We want the pressure at which LaY (WC type) has a maximum zone-centre phonon frequency without LO shift of 119.42 cm⁻¹, give or take 2.00 cm⁻¹. The runs below use LDA in GPAW. For this one, runs can be done at 0, 2, 4 and 8 GPa and nowhere in between.

I started at 0 GPa, which gives 103.48 cm⁻¹. The first run already used the setting at the end of the range, and the value came out too low. That leaves only the settings on one side to try, so the next run was 2 GPa. It gave 114.96 cm⁻¹. The direction was right, but the change was too small. Going further, to 8 GPa, gives 142.07 cm⁻¹. Between 2 GPa and 8 GPa the value crosses the target, so 4 GPa is next. It comes out at 125.15 cm⁻¹. Between 2 GPa and 4 GPa the result passes through 119.42 cm⁻¹, yet both land outside the tolerance. There is no setting in between to try. Of the two, 2 GPa comes closer, giving 114.96 cm⁻¹. Interpolating linearly, the target would be reached at roughly 2.9 GPa.